At which thickness of a film with (11-20) faces does the band gap of SrCaO2 (P-6m2) reach 1.819 eV, within 0.020 eV? To answer this, we ran HSE06+D3(BJ) calculations in VASP. The structures used here come from an earlier relaxation with PBEsol. We only have calculations at 3.4, 5.1, 6.8 and 8.5 Å, so those are the settings to choose from.

We start at 3.4 Å, which gives 1.392 eV.

At the end of the range, the first run gave a value that is too low. That leaves settings on one side only. Next is 5.1 Å, which gives 1.772 eV.

That moved toward the target but fell short, so we continue to 8.5 Å and get 1.905 eV.

Somewhere between 5.1 Å and 8.5 Å the target is reached. A run at 6.8 Å, in that range, gives 1.812 eV.

That result is within the tolerance, which ends the search.